Pressure as a control parameter for the maximum zone-centre phonon frequency without LO shift of GeSn (zinc blende)

It is to be determined at which pressure the maximum zone-centre phonon frequency without LO shift of GeSn (zinc blende) reaches 202.20 cm⁻¹, within 2.00 cm⁻¹. This is answered by calculations with MACE-MPA-0 in MACE 0.3.16. Calculations can be performed only at 0, 1, 2 and 4 GPa.

Starting at 4 GPa, the first result is 222.83 cm⁻¹. Because the first run was placed at the end of the available range and its value was too high, the search is restricted to the settings on one side. The next run uses 2 GPa, and 208.67 cm⁻¹ is obtained.

From a linear estimate based on the last two results, the target is expected near 1.1 GPa. The closest setting that can be used is 1 GPa, where 200.85 cm⁻¹ is obtained. This result is accepted as within the tolerance, and the search is concluded.